### Tuning the mean nearest-neighbour distance of SrRuO3 (Imma) through the biaxial strain in the (010) plane

This search looks for the biaxial strain in the (010) plane at which the mean nearest-neighbour distance of SrRuO3 (Imma) equals 2.087 Å, with a tolerance of 0.002 Å. The calculations are done with PBEsol in VASP. No setting other than -2, -1, 0, +1 and +2 % is available for a run.

The first run, at +1 %, gives 2.081 Å. So far the result is too low. It is known that stretching a crystal usually moves its atoms apart. The search therefore moves to +2 %, which gives 2.088 Å. With the target at 2.087 Å, the result falls within the tolerance. The search therefore stops. For exactly 2.087 Å, interpolation between the runs suggests a setting of about +1.86 %.